The question for TiWSi2 (Imm2) is this: at which thickness of a film with (100) faces does its density of states near the Fermi level come to 0.534 states/eV per atom, within 0.006 states/eV per atom? Calculations with PBEsol in ABINIT 10.8.3 will tell us. The only settings at which we can run the calculation are 4.6, 6.2, 7.7 and 9.3 Å.

Starting at 6.2 Å, we obtain 0.623 states/eV per atom. We are above the target and need a second point to see which way to go. At 7.7 Å the calculation gives 0.549 states/eV per atom. Since the last step helped but did not reach the target, we go further, to 9.3 Å, where the calculation gives 0.531 states/eV per atom. The run at 9.3 Å gives 0.531 states/eV per atom, which meets the target, so we stop here after three runs.

It is helpful to see the whole sequence at once, so the table below gives each run described above in the order in which it was carried out.

```
thickness (Å)  DOS within 0.2 eV of the Fermi level (states/eV per atom)
6.2                                                                0.623
7.7                                                                0.549
9.3                                                                0.531
```